Density of Ba2NbBiO6 (Amm2) as a function of pressure

The aim is to set the pressure so that Ba2NbBiO6 (Amm2) reaches a density of 6.708 g/cm³, to within 0.030 g/cm³. Calculations with MACE-MPA-0 in MACE are used for this. Bear in mind that the runs are limited to 0, 2.5, 5 and 7.5 GPa.

At 0 GPa, the starting point, the value is 6.458 g/cm³. The result so far is too low. Physics gives a guide here: pressure raises the density. Following it, we choose 5 GPa and obtain 6.897 g/cm³.

A straight line through the last two runs reaches the target at about 2.8 GPa. The nearest setting available is 2.5 GPa. It gives 6.696 g/cm³. The target is met, so the search finishes.

The following table gathers the runs just described. The order is that in which they were made.

| pressure (GPa) | density (g/cm³) |
|---|---|
| 0 | 6.458 |
| 5 | 6.897 |
| 2.5 | 6.696 |